Which share of Te replaced by S gives WMoTe4 (single layer) a lattice parameter a of 3.32 Å, within 0.01 Å? To find out, we ran PET-OMAD-S calculations in UPET at several settings. The calculations are restricted to the following settings: 0, 25, 50, 75 and 100 %.

Starting at 50 %, we obtain 3.22 Å. Because the value lies below the target and the direction is not yet known, we add a run at 0 %. It yields 3.43 Å.

A straight line through the last two runs reaches the target at about 26 %. The nearest available setting is 25 %, which gives 3.32 Å. Since this matches the target of 3.32 Å within the tolerance, no further runs are needed.